Which of 9 crystals that contain lead has a minimum direct gap of 1.998 eV, within 0.100 eV? The minimum direct gap was calculated for one candidate at a time with PBEsol in VASP. Values of the formation energy from earlier calculations are available for all candidates and are shown in the table.

```
candidate,structure,formation energy (eV/atom)
ZrPb2O6,P-3m1,-1.7194
Pb2SeS,Pmmn,-0.5383
Pb3TeSeS,P3m1,-0.4758
BaLaPbPO6,F-43m,-2.4564
GaPb2SbO6,P4/mmm,-1.4570
CdPb4Se5,I4/mmm,-0.5075
CsRbPb2Cl6,P4/mmm,-1.5105
HfTi2Pb3O9,P4/mmm,-2.4646
SrHf2PbO6,Amm2,-3.0799
```

Earlier results for crystals that contain lead show that those with a higher formation energy mostly have a smaller minimum direct gap. This tendency guides the choice of the next candidate. For GaPb2SbO6, the first candidate, the calculated minimum direct gap is 0.721 eV. To raise the result, a candidate with a lower formation energy is needed. HfTi2Pb3O9, at -2.4646 eV/atom, gives 1.581 eV. Linear estimate from the last two points: target at a formation energy of about -2.9532 eV/atom. Closest remaining candidate: SrHf2PbO6, at -3.0799 eV/atom. Result: 3.532 eV. No untried candidate has a formation energy in the range from -3.0799 eV/atom to -2.4646 eV/atom, which is where the results so far and the guiding rule place the wanted crystal. The search therefore stops here. The nearest value obtained was 1.581 eV, for HfTi2Pb3O9.